For TiNiGe (Pnma), the lattice parameter c depends on the share of Ge replaced by Si. This search finds the share of Ge replaced by Si that gives a lattice parameter c of 7.141 Å, within 0.007 Å. The calculations are done with PBE in VASP 6.6.1. Runs are possible only at the following settings: 0, 25, 50, 75 and 100 %.

At 50 %, the first run gives 7.096 Å. The result lies below the target. The direction of change is not yet known. The next run, at 25 %, gives 7.137 Å. This value lies within the tolerance. The search is complete after two runs.